At which strain along [11-20] under uniaxial stress does Sn3SeS5 (P3m1) have a volume per atom of 23.94 Å³? A deviation of up to 0.02 Å³ is accepted. The search uses PBE+D3 calculations run in CP2K. Calculations can be performed at -1, 0, +1 and +2 % and at no other setting.

The first setting is 0 %. It yields 23.89 Å³. Status: the value is too low. Known relation: stretching a crystal usually gives it more volume. Next setting: +2 %. Result: 24.06 Å³. A linear estimate from the last two runs gives about +0.6 %. The closest setting available is +1 %. The run there gives 23.97 Å³. The settings 0 % and +1 % are neighbours in the range. The target of 23.94 Å³ lies between their results. Neither result is within the tolerance. The closer one is +1 %, with 23.97 Å³. A straight line between the two results reaches the target at about +0.6 %.